### Biaxial strain in the (001) plane needed for a chosen density in ZrNbN2 (P4/mmm)

I look for the biaxial strain in the (001) plane that gives ZrNbN2 (P4/mmm) a density of 7.568 g/cm³, within 0.020 g/cm³. Method: PBE, run in VASP. Runs are possible at 0, +1.2, +2.4 and +3.6 % only.

I start at 0 %. It gives 7.694 g/cm³. So far the result is too high. I know that stretching a crystal usually lowers its density. That points to +1.2 %, and there I got 7.559 g/cm³. That is within the tolerance, so I stop here. An interpolation between runs puts 7.568 g/cm³ at about +1.12 %.